**Adjusting biaxial strain in the (0001) plane to reach a target volume per atom for NaScO2 (R-3m)**

Which biaxial strain in the (0001) plane gives NaScO2 (R-3m) a volume per atom of 11.868 Å³, within 0.040 Å³? Each run is an rSCAN calculation in VASP. Only the settings 0, +1.5, +3 and +4.5 % are open for runs.

Starting at 0 %, the result is 11.609 Å³.
The last result is too low, and stretching a crystal usually gives it more volume. The next run therefore uses +3 % and gives 12.153 Å³.
Drawing a straight line through the last two results gives about +1.4 %. +1.5 % is the nearest setting and yields 11.884 Å³.
That lies close enough to the target of 11.868 Å³, and the search stops here after three runs.